Looking through crystals of space group R-3m for the right elastic constant C44

The question was which of 11 crystals of space group R-3m has an elastic constant C44 of 69.0 GPa, within 1.0 GPa. I calculated the elastic constant C44 one candidate at a time with rigid-ion Morse in LAMMPS.

Earlier calculations already give the volume per atom of every candidate, listed below.

| candidate | volume per atom (Å³) |
|---|---|
| Mg2Sc3AlO8 | 11.412 |
| Ca4ZnO5 | 12.684 |
| SrMgO2 | 12.952 |
| Mg4MnO5 | 9.796 |
| TiSiO4 | 19.997 |
| Zr3GeO8 | 10.541 |
| SrCaO2 | 15.201 |
| Mg3ZnGe2O8 | 10.286 |
| Mg3ZnO4 | 9.406 |
| SrZn3O4 | 10.687 |
| Mg4ZnO5 | 9.431 |

Among crystals of space group R-3m, a larger volume per atom has mostly gone with a lower elastic constant C44 in earlier results. That steered which candidate I picked next.

Mg4ZnO5 came first and gave 99.9 GPa.

Since the result was too high, I moved to a crystal with a larger volume per atom, Mg2Sc3AlO8 (11.412 Å³), and got 69.1 GPa.

Since this is within the tolerance, this crystal is the answer, found after two runs.